Which of the 14 crystals that contain gallium has a band gap of 3.17 eV, to within 0.10 eV? Calculations with TM in VASP answer this, taking one candidate at a time. Known mean nearest-neighbour distance of the candidates (earlier calculations):

| candidate | mean nearest-neighbour distance (Å) |
|---|---|
| Ga2BiSb (P-4m2) | 2.66 |
| Ga2O3 (R-3c) | 1.93 |
| GaSiCN (P3m1) | 1.85 |
| GaAuTe2 (I-42d) | 2.66 |
| MgScGa (half-Heusler) | 2.77 |
| GaCuSe2 (I-42d) | 2.40 |
| Ga2CuPS2 (I-4m2) | 2.30 |
| Ga3AuAs2Se2 (P-4m2) | 2.46 |
| LuAl2GaO6 (P4/mmm) | 1.97 |
| AlGa3Ru2 (C2) | 2.56 |
| Mg2GaAgTe4 (I-42m) | 2.68 |
| GaN (wurtzite) | 1.95 |
| VGaO4 (Cmcm) | 1.76 |
| ScGa2 (P6/mmm) | 2.62 |

In earlier results for crystals that contain gallium, the band gap mostly falls as the mean nearest-neighbour distance rises: a larger mean nearest-neighbour distance goes with a smaller band gap. The candidates are chosen accordingly.

MgScGa is calculated first. Its band gap is 0.00 eV. Since the value lies below the target, VGaO4 is chosen for its smaller mean nearest-neighbour distance of 1.76 Å. It yields 3.14 eV. This crystal is the one sought, and the search ends after two runs.